Which of 13 crystals that contain molybdenum has a longitudinal speed of sound of 5.8 km/s, within 0.1 km/s? The longitudinal speed of sound is calculated with PBEsol in the unnamed code, one candidate at a time. The mean nearest-neighbour distance of each candidate is known from earlier calculations, as listed below.

| candidate | mean nearest-neighbour distance (Å) |
|---|---|
| Ni2Mo (Immm) | 2.52 |
| AlMo3 (P4/mmm) | 2.71 |
| AlMo (Cmmm) | 2.68 |
| Pt2WMo5 (P-4m2) | 2.55 |
| TaMoCN (Pmm2) | 2.20 |
| Hf2NbMo3N6 (P-62m) | 2.19 |
| V3Mo5 (Im-3m) | 2.65 |
| Mo5B6 (Cmmm) | 2.04 |
| TiMoN2 (P312) | 2.13 |
| Ta4NbMo (C2/m) | 2.77 |
| InMo3 (P4/mmm) | 2.73 |
| KLaMoO4 (P4/nmm) | 2.13 |
| RuMoGe (P-6m2) | 2.55 |

Earlier results for crystals that contain molybdenum show that those with a larger mean nearest-neighbour distance mostly have a lower longitudinal speed of sound. This guides the choice.

Starting with InMo3 gives 5.3 km/s. Below target, so the search moves to a smaller mean nearest-neighbour distance: V3Mo5 at 2.65 Å gives 6.5 km/s. Drawing a straight line through the last two points suggests a mean nearest-neighbour distance of roughly 2.70 Å, so AlMo3 (2.71 Å) is next. It gives 6.2 km/s. No untried candidate has a mean nearest-neighbour distance between 2.71 Å and 2.73 Å, which is where the results so far and the search rule place the wanted crystal. The search therefore stops here. Of all results, the one for AlMo3 came closest, with 6.2 km/s.